# Target mean nearest-neighbour distance search across crystals of space group P2/m

We go through 12 crystals of space group P2/m one at a time, computing the mean nearest-neighbour distance with PBEsol in VASP, until one lands within 0.0400 Å of 1.8853 Å.

Known beforehand for all candidates, the mean atomic mass is:

```
candidate     mean atomic mass (u)
Hf3GeO8                      61.34
LuScBiP                     114.97
Y2Sc2AlInAs6                 71.59
Cu2AuSbO4                    63.73
NbCrMo2N4                    49.10
TiV3O8                       27.39
NiAu2Pt                     161.93
La4TeSeO4                    82.62
Y2ScAlN4                     38.22
BaSrMg4Sb4                   80.92
Co2CuPtO4                    55.06
ZrNb3                        92.49
```

Earlier results for crystals of space group P2/m show that those with a higher mean atomic mass mostly have a larger mean nearest-neighbour distance. This guides the choice of candidates.

NbCrMo2N4 goes first, with a mean nearest-neighbour distance of 2.1138 Å. Since the value is too high, we try TiV3O8, which has a lower mean atomic mass (27.39 u). Result: 1.9027 Å. That settles it. This crystal is the one sought, found after two runs.